This search looked for a transverse speed of sound of 6.208 km/s, within 0.100 km/s, among 10 crystals of space group P4/mmm. The transverse speed of sound was computed candidate by candidate with r2SCAN in the unnamed plane-wave code. Values of mean nearest-neighbour distance for all candidates were available from earlier calculations and are tabulated below.

| candidate | mean nearest-neighbour distance (Å) |
|---|---|
| TaAlIr2 | 2.6405 |
| Li5ZrAs2N | 2.2511 |
| TiNbC2 | 2.1978 |
| TiIr2W | 2.7361 |
| Li5MoAs2N | 2.2248 |
| Ge2SeS | 2.7576 |
| Ti4CN3 | 2.1126 |
| Al6Cu3PtRu2 | 2.5733 |
| Al2NiRh | 2.5161 |
| FeNiPd2 | 2.6375 |

Among crystals of space group P4/mmm, a larger mean nearest-neighbour distance had mostly gone with a lower transverse speed of sound in earlier results. The search used this as a guide, within crystals of space group P4/mmm only.

The search began with TiNbC2, which gave 5.853 km/s.

Below target, so the search moved to a smaller mean nearest-neighbour distance: Ti4CN3 (2.1126 Å) gave 6.275 km/s.

This was the crystal sought, and the search for 6.208 km/s ended after two runs.